Using PBEsol in VASP 6.6.1, we determine the biaxial strain in the (0001) plane at which Ga3InSb4 (P3m1) attains a strain normal to the plane of 1.54 %, to within 0.10 %. We compute this quantity only at -3, -1.5, +1.5 and +3 %.

The search begins at -1.5 %, which yields 0.73 %.

Because a crystal that is stretched in a plane usually gets thinner across it and the present value is too low, we choose -3 % as the next setting. It gives 1.50 %. This result lies within the tolerance, and the search ends.